We seek, among 11 gallium-doped crystals that contain germanium, a crystal whose change in volume per atom is 0.192 % to within 0.040 %. Each candidate is calculated in turn using PBE in VASP. The distance to the site's neighbours of each candidate is known from earlier calculations and is listed below.

\begin{tabular}{lrrr}
\hline
candidate & crystal structure & defect & mean distance to neighbours (Å) \\
\hline
Mg2SiGeN4 & Pc & Ga-doped, cell of 32 atoms & 1.949 \\
ZnIn2GeO6 & R-3 & Ga-doped, cell of 40 atoms & 2.015 \\
ZrHfGe2O8 & I-4 & Ga-doped, cell of 24 atoms & 1.881 \\
Si2GeC3 & P3m1 & Ga-doped, cell of 24 atoms & 2.051 \\
Ti4Si3Ge & Fmmm & Ga-doped, cell of 32 atoms & 2.764 \\
SiGeSnN4 & Imma & Ga-doped, cell of 28 atoms & 2.077 \\
Be2SiGeAs4 & I-4 & Ga-doped, cell of 40 atoms & 2.459 \\
Mg2SiGeO6 & R3 & Ga-doped, cell of 40 atoms & 2.003 \\
Ge3N4 & P6\_3/m & Ga-doped, cell of 28 atoms & 1.909 \\
SiGe & P-3m1 & Ga-doped, −1.2\% biaxial strain in the (0001) plane, cell of 32 atoms & 2.391 \\
CaAl2Ge2 & P-3m1 & Ga-doped, cell of 30 atoms & 2.596 \\
\hline
\end{tabular}

Earlier results for gallium-doped crystals that contain germanium show that those with a larger distance to the site's neighbours mostly have a smaller change in volume per atom. This guides the choice of the next candidate.

For Ga-doped Mg2SiGeO6, the first candidate, the calculation gives 0.582 %. The value exceeds the target, so the choice moves to a larger distance to the site's neighbours. Ga-doped SiGeSnN4 (2.077 Å) gives 0.546 %. This result is too high. A crystal with a larger distance to the site's neighbours is tried next. That is Ga-doped SiGe, with a distance to the site's neighbours of 2.391 Å. It gives 0.487 %. The result exceeds the target. We therefore choose Ga-doped CaAl2Ge2, whose distance to the site's neighbours is larger (2.596 Å), and obtain 0.189 %. This crystal is the one sought, and the search ends.